This search uses PET-OMAD-S in UPET to calculate the maximum zone-centre phonon frequency without LO shift of 12 crystals that contain nitrogen, one at a time, until one comes to 564.10 cm⁻¹ within 20.00 cm⁻¹.

Each candidate's mean atomic mass is already available. Here they are.

| candidate | structure | mean atomic mass (u) |
|---|---|---|
| Y7GaN8 | P-6m2 | 50.3 |
| In3BN4 | Pm | 51.4 |
| ZrHfTiN3 | P3m1 | 59.9 |
| Zr2HgN2 | P4mm | 82.2 |
| ZrNbN2 | P-6m2 | 53.0 |
| Si3Ge3N8 | P-6 | 29.6 |
| Sc4GaInN6 | Cm | 37.4 |
| Al4Ga2Sb5N | P3m1 | 72.5 |
| Ta5NbN6 | Pmm2 | 90.1 |
| Mo2AsN | P-6m2 | 70.2 |
| B2PN | R3m | 16.7 |
| ScAl2N3 | I-4m2 | 23.5 |

Among crystals that contain nitrogen, a higher mean atomic mass has mostly gone with a lower maximum zone-centre phonon frequency without LO shift in earlier results. That is used here to pick candidates.

1. Candidate one is Si3Ge3N8, and it gives 968.85 cm⁻¹.
2. Too high, so the next pick has a higher mean atomic mass. That is Zr2HgN2, at 82.2 u, and it comes out at 559.90 cm⁻¹.

This crystal fits the target, and the search ends here.